The aim here is to find, among 10 crystals of space group I4_1md, one with a formation energy of -0.64 eV/atom to within 0.09 eV/atom. Each candidate gets its own PBE calculation in the unnamed code, one after the other.

From previous calculations we know the volume per atom for every candidate. Here they are:

| candidate | volume per atom (Å³) |
|---|---|
| LaInSb | 31.6 |
| HfVO4 | 11.4 |
| LuAgSeS | 22.7 |
| TaMoSi2Ge2 | 15.0 |
| ZrHfO4 | 13.0 |
| LaNiSi | 20.5 |
| LuCuSeS | 20.8 |
| LaInBi | 33.3 |
| HfSnO4 | 12.8 |
| LuAuSeS | 23.0 |

For crystals of space group I4_1md, past results suggest that a higher formation energy usually comes with a larger volume per atom. We pick candidates with that in mind.

1. The first candidate is ZrHfO4, and it gives -3.41 eV/atom.
2. That is too low, so we moved to a crystal with a larger volume per atom: LaInSb, at 31.6 Å³. It gives -0.60 eV/atom.

That matches the target of -0.64 eV/atom, so this crystal is our answer and the search is done.